The question is which of 16 crystals that contain niobium has a Young's modulus equal to 105 GPa to within 10 GPa. Candidates are calculated one after another with PET-MAD-S 1.6, using UPET. Table: formation energy of each candidate, taken from earlier calculations.

| candidate | formation energy (eV/atom) |
|---|---|
| Nb2SeS (P-6m2) | -0.89 |
| NbV2CN2 (Amm2) | -0.82 |
| Hf2TiNbC4 (C2/m) | -1.01 |
| NbSi2 (P6_222) | -0.53 |
| Ta3Nb2C5 (C2/m) | -0.72 |
| Nb2WMo2 (C2/m) | -0.04 |
| Nb2WMo (Cmmm) | -0.04 |
| Nb2Mo3 (C2/m) | -0.04 |
| ZrHf2Nb2N5 (I4mm) | -1.64 |
| Nb3CN2 (Immm) | -1.03 |
| HfNbC2 (P4/mmm) | -0.91 |
| ZrNbRuC (P-6m2) | -0.50 |
| NbMoAs2 (P2_1/m) | -0.50 |
| NbMo4 (Fmmm) | -0.03 |
| TaNb2 (cubic Laves) | 0.13 |
| Hf2NbMoN4 (P-6m2) | -1.36 |

For crystals that contain niobium, earlier results indicate that formation energy and Young's modulus mostly move in opposite directions: a higher formation energy goes with a lower Young's modulus. This relation is used to select candidates.

Candidate 1: Nb3CN2. Calculated Young's modulus: 305 GPa.

The value is too high. NbMo4, with its higher formation energy of -0.03 eV/atom, is calculated next and yields 222 GPa.

To lower the result, TaNb2 is chosen, whose formation energy is higher (0.13 eV/atom). Its value is 110 GPa.

The search is complete: the crystal sought has been identified after three runs.